## Determination of the pressure that yields a prescribed density in CdHgTeS (R3m)

The pressure at which the density of CdHgTeS (R3m) reaches 7.044 g/cm³, within 0.010 g/cm³, is sought here by calculations with Stillinger-Weber in LAMMPS. The settings considered here are restricted to 0, 0.5, 1 and 2 GPa.

Starting at 0 GPa, the calculation gives 6.769 g/cm³. It is known that pressure raises the density. With the current value too low, the calculation was therefore repeated at 0.5 GPa, which yielded 6.839 g/cm³. From a straight line through the two most recent results, the target is expected at about 1.96 GPa. The run is made at 2 GPa, the nearest available setting, and gives 7.044 g/cm³. With this value, the target of 7.044 g/cm³ is met within the tolerance, so the search was ended after three runs.